At what pressure does the band gap of CdPtH6 (R-3) reach 1.85 eV, to within 0.02 eV? This question is addressed here by calculations with HSE06@PBE in GPAW. Prior to these calculations, all structures were relaxed with PBEsol. The set of settings at which calculations were possible is limited to 0, 1.5, 3 and 6 GPa.

A first run is made at 0 GPa, giving 1.69 eV.
A value that is too low at an extreme setting leaves only one direction open. Accordingly, 3 GPa was examined next, and it gave 1.98 eV.
The last two results, joined by a straight line, indicate a setting of about 1.7 GPa. The next run uses the closest available value, 1.5 GPa, and gives 1.84 eV.
This value meets the target of 1.85 eV within the tolerance, so no further runs are required.